# Tuning the minimum direct gap of Cu2O (Pn-3m) by varying the pressure

At which pressure does the minimum direct gap of Cu2O (Pn-3m) come to 0.589 eV, within 0.010 eV? We answered this with LDA calculations in SIESTA 5.4.2. Structural relaxation had been done with r2SCAN before these calculations. Only 0, 4, 8 and 16 GPa are available as settings for the runs.

The run at 0 GPa gives 0.521 eV.

The result of the first run was too low. That run used a setting at the end of the range, so only one side was left to search. With 8 GPa, the value was 0.657 eV.

A straight line through the last two runs points to about 4.0 GPa. The run at 4 GPa, the nearest setting, gives 0.590 eV.

This is within the tolerance, and the search ends.